Our aim is a density of 8.85 g/cm³ for YIr (CsCl type), within 0.20 g/cm³. The setting to vary is the share of Ir replaced by Ag, and each run is a PET-OMAD-S calculation in UPET. Runs can be done at 0, 33.3, 66.7 and 100 %, but not at any setting in between or beyond.

We start at 0 % and get 12.05 g/cm³. The first run used the setting at one end of the range, and its value came out too high. That leaves only settings on one side, so the next run uses 66.7 %. It gives 8.71 g/cm³. That is close enough to the target of 8.85 g/cm³, so the search ends after two runs.